The aim is to find, among 8 crystals of the CdI2 type, one whose density is 7.43 g/cm³ within 0.20 g/cm³. Candidates are done one at a time, with RPBE+D4 in VASP. The candidates and their known mean atomic mass are as follows:

```
candidate  mean atomic mass (u)
Ta2N                      125.3
PtSe2                     117.7
PtS2                       86.4
TaS2                       81.7
TiSe2                      68.6
TaSe2                     113.0
TiTe2                     101.0
SnSe2                      92.2
```

Earlier results for crystals of the CdI2 type show that a higher mean atomic mass mostly goes with a higher density. This guides the choice among the candidates. PtS2 goes first and gives 8.80 g/cm³. The result lies above the target. Next is TaS2, with a lower mean atomic mass of 81.7 u. It gives 7.40 g/cm³. This crystal matches the target. The search ends after two runs.